Choosing a crystal with a set surface energy from a group of films with (100) faces that contain sulfur

I wanted to find out which of 12 films with (100) faces that contain sulfur had a surface energy of 0.297 J/m², within 0.020 J/m². The candidates were calculated one at a time with PBEsol in VASP 6.6.1.

The following table gives the mean nearest-neighbour distance of the candidates, which had been calculated earlier.

| candidate | crystal structure | film | mean nearest-neighbour distance (Å) |
|---|---|---|---|
| KMnCuS2(100) | I-4m2 | 5.8 Å | 2.419 |
| Te8S(100) | C2 | 11.0 Å | 2.720 |
| Ga2SeS(100) | Pmn2_1 | 9.3 Å | 2.315 |
| Ag2S(100) | Cmcm | 4.6 Å | 2.355 |
| MgHg4S5(100) | I-4m2 | 8.3 Å | 2.459 |
| Mg2SeS(100) | Pmmn | 7.5 Å | 2.474 |
| TiAg4S4(100) | I-42m | 8.8 Å | 2.344 |
| Hg5Te4S(100) | Imm2 | 4.5 Å | 2.645 |
| Cd5SeS4(100) | Imm2 | 8.3 Å | 2.486 |
| Zn3Se2S(100) | Cmc2_1 | 11.7 Å | 2.345 |
| K2S3(100) | Cmc2_1 | 10.7 Å | 2.493 |
| TlNi2S2(100) | I4/mmm | 3.7 Å | 2.276 |

The choice was guided by earlier results for films with (100) faces that contain sulfur, in which a larger mean nearest-neighbour distance was mostly found together with a lower surface energy.

I started with Cd5SeS4(100), which gave 0.396 J/m².

To bring the value down, a candidate with a larger mean nearest-neighbour distance was needed. The choice was K2S3(100), at 2.493 Å, and its result was 0.277 J/m².

The result was within the tolerance, so this crystal was the one looked for.